Using HSE06@PBE in GPAW, I searched for the biaxial strain in the (010) plane at which Sn4AsClF4 (Cm) has a band gap of 1.090 eV, to within 0.007 eV. I used structures relaxed with rev-vdW-DF2 as input for these calculations. The available runs cover 0, +1, +2 and +3 % and nothing in between.

At 0 % the result is 0.953 eV. My first run used a setting at one end of the available range, and the value came out too low. That left only the settings on one side. I ran +1 % next, and it gave 0.997 eV. Drawing a straight line through the last two results puts the target at about +3.1 %. At +3 %, the nearest setting I can use, the result is 1.094 eV. This result meets the target within the tolerance, and three runs were enough.